The biaxial strain in the (001) plane at which the mean nearest-neighbour distance of La4Y2O9 (C2/m) reaches 2.3133 Å, within 0.0006 Å, is sought here by calculations with PBEsol in VASP. The settings considered here are restricted to -2.25, -1.5, -0.75 and 0 %.

Starting at 0 %, the calculation gives 2.3169 Å. It is known that stretching a crystal usually moves its atoms apart. With the current value too high, the calculation was therefore repeated at -0.75 %, which yielded 2.3131 Å. The result is therefore sufficiently close to the target of 2.3133 Å, and no further runs were needed. Interpolated between the calculated points, exactly 2.3133 Å would be obtained at approximately -0.711 %.